## Finding the share of Se replaced by S that gives GeSe (single layer) a chosen ionisation energy

We want to find the share of Se replaced by S at which GeSe (single layer) has an ionisation energy of 4.313 eV, with a tolerance of 0.020 eV. To do this, we run r2SCAN calculations in VASP 6.6.1 at several settings. Before these calculations, the structures had been relaxed with another method, LDA. The available settings are 0, 25, 50, 75 and 100 %. Any answer therefore has to be one of these values.

At 0 %, the starting point, the calculation yields 4.168 eV. With the starting setting at one extreme and its result too low, the remaining options all lay in one direction. Following that direction, 50 % was run next and gave 4.300 eV. That is what we were looking for. The run at 50 % gives 4.300 eV, and the search is finished after two runs.